**The formation energy of crystals of space group F-43m and the search for a target value**

The task here is to find, among 13 crystals of space group F-43m, a crystal whose formation energy is −1.33 eV/atom within 0.07 eV/atom. Each candidate is calculated in turn with PBE+U in VASP 6.6.1.

The known values of the mean atomic mass for all candidates are collected in the table below.

| candidate | mean atomic mass (u) |
|---|---|
| Mn4ZnAlO8 | 31 |
| NiAg4F7 | 52 |
| Gd4MgPt | 141 |
| Gd4MgRu | 126 |
| Gd4AlCo | 119 |
| Eu4AlTl | 140 |
| MnFeNi4O8 | 34 |
| Gd4CdCoS8 | 75 |
| MgNi5O8 | 32 |
| BeFe5O8 | 30 |
| Gd4GaNi | 126 |
| Eu4ErAl18Rh6 | 65 |
| Mn4ZnFeO8 | 33 |

To guide the choice, we rely on earlier results for crystals of space group F-43m: in these, a higher mean atomic mass is mostly found together with a higher formation energy.

The first candidate is Gd4MgRu. Its formation energy is −0.19 eV/atom. Since the value is too high, we choose Eu4ErAl18Rh6, which has a lower mean atomic mass of 65 u. The calculation yields −0.39 eV/atom. Too high. Following the rule of thumb, we move to a lower mean atomic mass and calculate BeFe5O8 (30 u), which gives −1.79 eV/atom. A linear estimate based on the last two points places the target at a mean atomic mass of roughly 42 u. We therefore calculate MnFeNi4O8, whose mean atomic mass of 34 u is closest, and obtain −1.34 eV/atom. Since the result falls within the tolerance, the search ends with this crystal.